Setting pressure to reach a given band gap in LiInO2 (I4_1/amd)

Search over pressure for LiInO2 (I4_1/amd). Goal: band gap = 2.097 eV within 0.030 eV. Runs: PBEsol, Quantum ESPRESSO. Runs are available only at 0, 5, 10 and 20 GPa.

First run at 0 GPa gives 1.911 eV. Result of the first run is below the target. That run already sat at the limit of the range, so the search can only move one way. 5 GPa gives 2.092 eV. The result is close enough to 2.097 eV. Search ends.